At which biaxial strain in the (001) plane does Si3Sn9O16 (C222) have a band gap of 0.96 eV? A deviation of up to 0.05 eV is accepted. The search uses r2SCAN calculations run in the unnamed plane-wave code. Calculations can be performed at -3, -1.5, 0, +1.5 and +3 % and at no other setting.

The search starts at −1.5 %. The result is 1.26 eV.

The value is too high. A single run cannot show the direction. So a second run is made at −3 %, giving 0.97 eV.

The tolerance is met. The search concludes with two runs in total.